Finding the biaxial strain in the (0001) plane that gives Mo2TeSe2S (P3m1) the wanted maximum zone-centre phonon frequency without LO shift

The task is to find the biaxial strain in the (0001) plane that brings the maximum zone-centre phonon frequency without LO shift of Mo2TeSe2S (P3m1) to 418.94 cm⁻¹, within 1.00 cm⁻¹, using MACE-MPA-0+D3(BJ) in MACE 0.3.16. Before guessing, remember that the setting can only be -1.6, -0.8, 0, +0.8 and +1.6 %, because those are the runs we are able to do.

Starting with 0 %, the result is 412.54 cm⁻¹. That's too low, and from one run we can't tell which way to move, so the next run is at +0.8 %. It gives 406.32 cm⁻¹. Put a straight line through the last two results and it crosses the target around -0.82 %. The closest setting on offer is -0.8 %, which gives 418.40 cm⁻¹. Here the result is inside the tolerance, and the search is done after three runs.